### Finding the biaxial strain in the (001) plane that gives SnSiO4 (Cmmm) its target minimum optical phonon frequency

We want the biaxial strain in the (001) plane at which the minimum optical phonon frequency of SnSiO4 (Cmmm) comes to 143.8 cm⁻¹, give or take 1.0 cm⁻¹. Calculations with r2SCAN in the unnamed code should tell us. We can run the calculations at -3, -2, -1 and 0 % and at no other settings.

Starting point: 0 %, which gives 150.4 cm⁻¹. Run one was already at the end of the range, and the value was too high. That leaves one direction to go, so the next run used -2 %. Result: 136.2 cm⁻¹. From the last two runs, a linear estimate lands at about -0.9 %. The closest setting we can use is -1 %. Result: 143.7 cm⁻¹. Close enough to the target of 143.8 cm⁻¹, so we are done after three runs.